The question is at which strain along [001] under uniaxial stress the band gap of Cd2Sb2O7 (Fd-3m) reaches 0.500 eV, within 0.007 eV. I answered it with PBEsol calculations in VASP. Only 0, +1, +2 and +3 % are available as settings for the runs.

The first run, at 0 %, gives 0.546 eV. The first result, taken at the outermost setting, exceeded the target. The search can only move one way from there, so +2 % followed, giving 0.455 eV.

From the last two runs, a linear estimate lands at about +1.0 %. At +1 %, the closest setting available, the result is 0.502 eV. This is close enough to 0.500 eV, and the search ends after three runs.